Target: an electron affinity of 2.49 eV, within 0.07 eV, among 11 films with (10-10) faces that contain carbon. Each candidate is calculated in turn with PBEsol in VASP. Known band gap of the candidates, from previous calculations:

\begin{tabular}{lrrr}
\hline
candidate & crystal structure & film & band gap (eV) \\
\hline
VAlC2(10-10) & P6\_3mc & 14.3 Å & 0.0 \\
SiC(10-10) & P6\_3mc & 10.7 Å, H-capped & 2.4 \\
ScNbC2(10-10) & R-3m & 3.7 Å & 0.1 \\
HfTiC2(10-10) & R-3m & 3.6 Å & 0.4 \\
Al5GaSeC3S2(10-10) & – & 10 Å, Ga at the surface & 1.4 \\
C(10-10) & P6\_3/mmc & 4.3 Å, H-capped & 2.6 \\
ZrSiC2(10-10) & P6\_3mc & 8.6 Å & 0.2 \\
Al5InSeC3S2(10-10) & – & 10 Å, In at the surface & 0.9 \\
TiSiC2(10-10) & P6\_3mc & 14.0 Å & 0.5 \\
SnC(10-10) & P6\_3mc & 12.3 Å, H-capped & 1.5 \\
Al6SeC3S2(10-10) & P31m & 5.2 Å & 0.8 \\
\hline
\end{tabular}

Earlier results for films with (10-10) faces that contain carbon show that those with a larger band gap mostly have a smaller electron affinity. This was used to guide the choice.

First candidate: HfTiC2(10-10). Result: 3.47 eV. The value lies above the target. A larger band gap is therefore sought, and Al5GaSeC3S2(10-10), at 1.4 eV, gives 3.59 eV. The result for Al5GaSeC3S2(10-10) moved away from the target, against the rule of thumb. So the band gap is not all that counts. The search continues. Since the last value exceeds the target, a candidate with a larger band gap is chosen. SiC(10-10) (2.4 eV) gives 2.52 eV. This crystal is the one sought, and the search ends.